## Share of Y replaced by La as a control on the mean nearest-neighbour distance of YAs (rock salt)

For YAs (rock salt), the goal is a mean nearest-neighbour distance of 3.01 Å within 0.01 Å, and the share of Y replaced by La that gives it is sought through PBEsol calculations in VASP. Only the settings 0, 25, 75 and 100 % were available for the runs.

The first run, at 100 %, gives 3.05 Å.

With the first setting already at the limit of the range and its result too high, every remaining candidate lies on one side. Next in line is 75 %, with a result of 3.01 Å.

This is within the tolerance, and the search ends after two runs.